The aim is to find the biaxial strain in the (001) plane that brings the volume per atom of Lu2NbAlO7 (Cm) to 14.60 Å³ with a tolerance of 0.02 Å³. Calculations are carried out at the MACE-MPA-0 level in MACE. No settings other than -0.8, 0, +0.8 and +1.6 % were included in the calculations.

The search begins at 0 %, where the value is 14.39 Å³.

The result to date is too low. It is established that stretching a crystal usually gives it more volume, so the search continues with +1.6 %, for which a value of 14.61 Å³ is obtained.

With 14.61 Å³ at +1.6 %, the target is met after two runs.